## Screening crystals that contain gold for a wanted density

Here the search is over 12 crystals that contain gold for a density of 4.345 g/cm³, allowing 0.300 g/cm³. The calculations are done one at a time with r2SCAN in VASP 6.6.1. For each candidate, the known mean atomic mass is given in the following table.

```
candidate           mean atomic mass (u)
AuPd (Imm2)                          152
ScAuSn (P6_3/mmc)                    120
InCuAu2Sb (P3m1)                     139
NaAu (CsCl type)                     110
ScAuSi (P-6m2)                        90
CuAu (CsCl type)                     130
AlAu2BiO4 (P-3m1)                     87
AuPd2 (fluorite)                     137
In2CuAuTe2Se2 (C2)                   113
BeAu (P2_13)                         103
InAuPd2 (Heusler)                    131
CsKAgAuCl6 (F-43m)                    69
```

To choose the next candidate, it helps that for crystals that contain gold a higher mean atomic mass has mostly gone with a higher density in earlier results. Starting with NaAu, the calculated density is 8.817 g/cm³. This is too high. Going to a lower mean atomic mass leads to CsKAgAuCl6, at 69 u, which gives 4.297 g/cm³. That is within tolerance, so this crystal is the answer to the search.